Which of 9 crystals that contain copper has a Fermi velocity of 3.63 ×10⁵ m/s, to within 0.20 ×10⁵ m/s? The Fermi velocity is calculated with LDA in PySCF, one candidate at a time. Relaxation of the structures was done first, with PBEsol. The candidates, with their known mean atomic mass:

| candidate | structure | mean atomic mass (u) |
|---|---|---|
| AlCu | NiAs type | 45.26 |
| AlCu | P4/mmm | 45.26 |
| CuIr | WC type | 127.88 |
| CoCu | WC type | 61.24 |
| CuRu | WC type | 82.31 |
| CoCu | CsCl type | 61.24 |
| FeCu | P4/mmm | 59.70 |
| TiAlCuIr | F-43m | 82.65 |
| CuAuPdSn | P3m1 | 121.41 |

Earlier results suggest a rule for crystals that contain copper. Those with a higher mean atomic mass mostly show a lower Fermi velocity, and the next candidate is picked accordingly. Starting with CoCu (CsCl type), the result is 3.29 ×10⁵ m/s. Since the value is too low, FeCu is chosen for its lower mean atomic mass of 59.70 u. Its result is 3.59 ×10⁵ m/s. This crystal is the one sought. The search is complete after two runs.